For SiO2 (rutile), the task is to find the share of Si replaced by Hf at which the volume per atom equals 11.3 Å³ to within 0.2 Å³. The runs below are PBEsol calculations done in the unnamed plane-wave code. Keep in mind that the settings are fixed in advance. Only 0, 25, 50, 75 and 100 % can be used.

The search begins with a run at 50 %, which gives 10.2 Å³. We are below the target, but one run cannot tell us the direction. A second run at 0 % gives 7.9 Å³.

If we draw a straight line through the last two results, it meets the target at roughly 74 %. We use the closest setting, 75 %, and obtain 11.3 Å³. That is close enough to 11.3 Å³, and no further runs are needed.